The aim is to find, among 11 crystals of space group I-4, one with a minimum direct gap of 7.615 eV, within 0.100 eV. Candidates are calculated one by one with AM05 in VASP. Below is the mean nearest-neighbour distance for each candidate, as found in earlier calculations.

| candidate | mean nearest-neighbour distance (Å) |
|---|---|
| BPO4 | 1.478 |
| ZnAgSbO4 | 1.973 |
| InPS4 | 2.123 |
| Ga2CdSe4 | 2.458 |
| YV2AlO8 | 1.803 |
| AlGaAu2S4 | 2.328 |
| InCuGeSe4 | 2.425 |
| Ga2CdO4 | 1.897 |
| Ga2CdTe4 | 2.666 |
| K2BaGeO4 | 2.110 |
| Ga2CdS4 | 2.320 |

In earlier results for crystals of space group I-4, mean nearest-neighbour distance and minimum direct gap mostly move in opposite directions. A candidate with a larger mean nearest-neighbour distance is therefore expected to have a smaller minimum direct gap.

Starting with InCuGeSe4 gives 0.711 eV.

Below the target. BPO4 has a smaller mean nearest-neighbour distance, 1.478 Å, and gives 7.554 eV.

The result lies within the tolerance, so this is the crystal being sought.